To find a crystal among 11 crystals that contain nitrogen whose density equals 6.8 g/cm³ within 0.4 g/cm³, we calculated the density candidate by candidate using WC in Quantum ESPRESSO.

The mean atomic mass of each candidate is already known and is listed in the following table.

```
candidate         mean atomic mass (u)
Ba6AsPN2 (Fm-3m)                    96
Sc2AlInN4 (Cmmm)                    36
Si3N4 (P6_3/m)                      20
TaWCN (P-6m2)                       98
YScN2 (P4/mmm)                      40
Sr3BiN (Pm-3m)                      97
GaInN2 (P3m1)                       53
B2AsN (R3m)                         28
MoN (WC type)                       55
Y3HfN4 (Cmmm)                       63
WN (wurtzite)                       99
```

Since earlier results for crystals that contain nitrogen show that a higher density is mostly found where the mean atomic mass is higher, the search was directed accordingly.

1. The search started with Si3N4, whose density comes out as 3.2 g/cm³.
2. As the value lies below the target, the search continued with GaInN2, which has a higher mean atomic mass of 53 u and gives 6.6 g/cm³.

With agreement within the tolerance, this crystal is the one sought, found after two runs.